Ni7Pt (C2/m): setting the lattice parameter b by way of the share of Ni replaced by Pd

Here the task is to find which share of Ni replaced by Pd gives Ni7Pt (C2/m) a lattice parameter b of 5.0892 Å, within 0.0040 Å, and PET-OMat-S calculations in UPET 0.3.1 do the work. We're limited here, because the only settings available for a run are 0, 3.57, 7.14 and 14.29 %.

Our opening run at 0 % yields 5.0697 Å. An extreme setting was tried first, and its value is too low. The search therefore moves to the remaining side, starting with 7.14 %, which yields 5.1084 Å.

From the last two runs, a straight line suggests about 3.6 %. So 3.57 % is next, being the nearest we have, and it comes out at 5.0875 Å. That result is within the tolerance, and the search ends.